Which of these 10 crystals of two elements has a minimum direct gap of 0.96 eV, within 0.20 eV? To find out, we calculate the minimum direct gap candidate by candidate, with rev-vdW-DF2 in CP2K. We already know the mean atomic mass of each crystal, and the table gives these values.

| candidate | mean atomic mass (u) |
|---|---|
| AgCl (zinc blende) | 71.66 |
| CaSe (rock salt) | 59.52 |
| SrO (P4/nmm) | 51.81 |
| SiO2 (P6_422) | 20.03 |
| TiO2 (I4_1/amd) | 26.62 |
| SiO2 (I4_1/amd) | 20.03 |
| P2Se5 (Fdd2) | 65.26 |
| YI3 (P-31m) | 117.40 |
| ZnTe (zinc blende) | 96.49 |
| LiCl (wurtzite) | 21.20 |

The choice is guided by what earlier results show for crystals of two elements. Within this group, a higher mean atomic mass mostly comes with a smaller minimum direct gap.

1. We start the search with TiO2 and obtain 2.37 eV.
2. Since the value is too high, the next candidate should have a higher mean atomic mass. We take CaSe, with 59.52 u, which gives 2.91 eV.
3. For CaSe, the value went the wrong way, contrary to the rule of thumb. The mean atomic mass evidently does not decide everything, and the search goes on. We are above the target, and a crystal with a higher mean atomic mass comes next: ZnTe, at 96.49 u. Its result is 0.94 eV.

This is close enough to the target, so we have found the crystal in question.